The target is a band gap of 1.849 eV, with a tolerance of 0.100 eV, among 11 crystals of space group Cc. Each candidate is calculated separately with r2SCAN in GPAW.

Earlier calculations give the formation energy for every candidate, listed below.

<table>
<tr><th>candidate</th><th>formation energy (eV/atom)</th></tr>
<tr><td>NbVO5</td><td>-2.66</td></tr>
<tr><td>WMoN2</td><td>-0.41</td></tr>
<tr><td>Si5GeP8</td><td>-0.01</td></tr>
<tr><td>Si3Ge3N8</td><td>-0.68</td></tr>
<tr><td>SiGeN2O</td><td>-1.20</td></tr>
<tr><td>AlAuSeS</td><td>-0.72</td></tr>
<tr><td>AlIn3As4</td><td>-0.45</td></tr>
<tr><td>Si2Ge3Sn</td><td>0.05</td></tr>
<tr><td>AlInS3</td><td>-1.00</td></tr>
<tr><td>AlCuSeS</td><td>-0.87</td></tr>
<tr><td>AlAgSeS</td><td>-0.83</td></tr>
</table>

In earlier results for crystals of space group Cc, the formation energy and the band gap mostly move in opposite directions. A higher formation energy therefore points to a smaller band gap, and that guides the choice.

Starting with AlIn3As4, the calculated band gap is 0.610 eV. The result is below the target, so I moved to a crystal with a lower formation energy, namely AlInS3 at -1.00 eV/atom. It gives 2.174 eV. Linearly, the last two results point to a formation energy near -0.89 eV/atom. The next candidate is AlCuSeS, whose formation energy of -0.87 eV/atom is nearest, and it gives 1.892 eV. The value is acceptably close to 1.849 eV, which makes this crystal the answer.